The question: at which biaxial strain in the (001) plane does the effective hole mass of WMoO6 (Pmc2_1) reach 1.74 mₑ, within 0.01 mₑ? We answer it with vdW-DF-C09 calculations in SIESTA. Before these calculations, the structures had been relaxed with rev-vdW-DF2. Runs are possible only at 0, +0.5, +1 and +1.5 %.

First run: +0.5 %. Result: 1.72 mₑ.

The result lies below the target. To see which way to move, we run at +1 %. The value there is 1.74 mₑ. That is close enough to 1.74 mₑ. We stop here.